We are looking for a transverse speed of sound of 3.8 km/s, within 0.1 km/s, among 9 crystals of space group I-4. The transverse speed of sound is calculated for one crystal at a time, with MACE-MPA-0 in MACE. Each candidate's mean atomic mass is known in advance and listed here.

\begin{tabular}{lr}
\hline
candidate & mean atomic mass (u) \\
\hline
BPO4 & 18 \\
AgPbBO4 & 56 \\
AlPSe4 & 62 \\
GaPO4 & 27 \\
AlPO4 & 20 \\
MgZnCd2Se4 & 79 \\
ZrHfSiGeSe8 & 84 \\
Be2SiSnP4 & 36 \\
BeAg2SnSe4 & 82 \\
\hline
\end{tabular}

For crystals of space group I-4, earlier results show the mean atomic mass and the transverse speed of sound mostly moving in opposite directions, so a higher mean atomic mass suggests a lower transverse speed of sound. That guides our choice.

The first candidate is ZrHfSiGeSe8. Its transverse speed of sound comes out as 1.6 km/s.

This is too low, so a crystal with a lower mean atomic mass is chosen next: Be2SiSnP4, with a mean atomic mass of 36 u. It gives 3.8 km/s.

This crystal fits the target, and the search is done.